## Setting the volume per atom of Si9Sn7 (R3m) through the biaxial strain in the (0001) plane

The volume per atom of Si9Sn7 (R3m) should reach 24.47 Å³, within 0.08 Å³. The biaxial strain in the (0001) plane needed for this is found from LDA calculations in CP2K. Calculations are available only at the following settings: -4.5, -3, -1.5 and 0 %.

The first run, at 0 %, gives 25.00 Å³.

The value so far is too high. Since stretching a crystal usually gives it more volume, the next run uses -3 %, which gives 23.92 Å³.

A straight line through the two latest runs gives about -1.5 %. Rounded to the nearest setting, -1.5 %, the run yields 24.42 Å³.

The target of 24.47 Å³ is thus met within the tolerance, and the search stops here.